# Tuning Fe (bcc) to a wanted lattice parameter a by varying the pressure

At what pressure does Fe (bcc) reach a lattice parameter a of 2.8453 Å, to within 0.0020 Å? Calculations with EAM in LAMMPS 22 Jul 2025 can settle this. For this one, runs can be done at 0, 2, 4, 6 and 8 GPa and nowhere in between.

The first run, at 0 GPa, gives 2.8665 Å.

The value so far is too high. Since pressure usually shortens the lattice parameters, the next setting to try is 2 GPa, and that gives 2.8560 Å.

From the last two results, a straight line hits the target at roughly 4.0 GPa. The nearest setting, 4 GPa, gives 2.8459 Å.

That is within the tolerance, so the search stops here.